Using PBEsol in VASP, we look for the biaxial strain in the (0001) plane at which SnPbSeS (R3m) reaches a strain normal to the plane of 2.26 %, allowing 0.20 % either way. Runs can only be done at the following settings: -2, -1, +1 and +2 %.

Our first run is at +1 %, with a result of −1.08 %. Given that a crystal that is stretched in a plane usually gets thinner across it, and with the last value too low, the search moves on to −2 %. That run gives 2.21 %. With that, the result is inside the tolerance and no further runs are needed.